Which of these 10 crystals that contain oxygen has a shear modulus of 35 GPa, to within 3 GPa? We find out by calculating candidates one after another with PBEsol in the unnamed plane-wave code.

The formation energy for each candidate is already known from earlier calculations:

```
candidate           formation energy (eV/atom)
Bi4TeSeO4 (Cmmm)                        -0.979
TaAlO4 (I4_1/amd)                       -2.897
AlGaIn2Cd2O8 (R3m)                      -1.740
Y2Sc2O (P4/mmm)                         -1.200
TiSnO3 (P2_1/m)                         -2.375
MgZn4O5 (R3m)                           -1.696
RuWO5 (Amm2)                            -1.622
ScAl2InO6 (R3)                          -2.817
ScHfTaO6 (P4_2nm)                       -3.330
La3InO (Pm-3m)                          -1.487
```

The choice is guided by earlier results for crystals that contain oxygen, where a higher formation energy usually came with a lower shear modulus.

Starting with RuWO5, we get a shear modulus of 93 GPa. That is too high, so we move to a crystal with a higher formation energy: Bi4TeSeO4, at -0.979 eV/atom. It gives 37 GPa. So this is the one, and the search ends here.